Finding the biaxial strain in the (001) plane at which Si3GeO8 (Cmmm) reaches a given density

At what biaxial strain in the (001) plane does the density of Si3GeO8 (Cmmm) reach 4.672 g/cm³, to within 0.008 g/cm³? We answer this with calculations using PBEsol in VASP 6.6.1. The setting cannot be varied freely here, because results can be obtained at 0, +0.8, +1.6 and +2.4 % and at no other values.

At 0 %, the starting point, the result is 4.785 g/cm³. So far the value is too high. Since stretching a crystal usually lowers its density, the next setting should lie on the side that corrects this, and we therefore try +1.6 %, which gives 4.674 g/cm³. This is within the tolerance of the target, so the search ends here.